**Biaxial strain in the (001) plane as a route to a target minimum optical phonon frequency in WP2 (Cmc2_1)**

The biaxial strain in the (001) plane is varied until the minimum optical phonon frequency of WP2 (Cmc2_1) comes to 156 cm⁻¹, within 1 cm⁻¹. The runs use PBEsol in the unnamed code. A run can be set up at -2, -1, 0, +1 and +2 %, but not at any other setting.

The search starts at −2 %. The result is 170 cm⁻¹. The result of the first run, taken at an end of the available settings, is too high. This leaves the settings on one side only. With −1 %, the calculation gives 167 cm⁻¹. A straight line through the last two runs reaches the target at about +2.7 %. The nearest available setting is +2 %, which gives 156 cm⁻¹. This is within the tolerance. The search is complete.